### Finding the strain along [110] under uniaxial stress at which InP (zinc blende) reaches a set density

For InP (zinc blende), the density depends on the strain along [110] under uniaxial stress. Runs with PET-MAD-S 1.6 in UPET 0.3.1 find the strain along [110] under uniaxial stress that gives 4.686 g/cm³, within 0.005 g/cm³. Calculations can be done at -2.4, -1.2, 0, +1.2 and +2.4 % and at no other setting.

The search starts at 0 %. The result is 4.707 g/cm³. Result so far: too high. From physics, stretching a crystal usually lowers its density. The search therefore continues with +1.2 %, which gives 4.686 g/cm³. This is close enough. The search stops.